The question was which of 12 crystals of space group I-42m had a density of 3.632 g/cm³, within 0.100 g/cm³. We calculated the density one candidate at a time, with PET-OMat-S in UPET. The mean atomic mass was already known for every candidate. It is listed below.

```
candidate    mean atomic mass (u)
CdAu2GeTe4                 136.17
Al3GaSb4                    79.71
AlCo4Si3Ge4                 53.12
MgAl2Se4                    56.31
AlFe6PN2                    42.10
GaInAg2Te4                 113.84
BeAl2SiP4                   26.87
Ga2NiSe4                    73.43
TaW14Mo                    178.17
Li2CdSnSe4                  70.11
Zn2GeSnAs4                  77.72
MgAg2SiSe4                  73.00
```

The choice followed earlier results for crystals of space group I-42m. In these, the density was mostly higher where the mean atomic mass was higher. The first candidate was Al3GaSb4. Its density came out as 4.384 g/cm³. This was too high. We picked MgAg2SiSe4, with a lower mean atomic mass of 73.00 u. The result was 4.694 g/cm³. The result for MgAg2SiSe4 moved away from the target. This went against the rule of thumb. So mean atomic mass was not all that counted. The search went on. Being above the target, this calls for a candidate with a lower mean atomic mass. MgAl2Se4, at 56.31 u, gives 3.617 g/cm³. The crystal matched the target. We stopped here.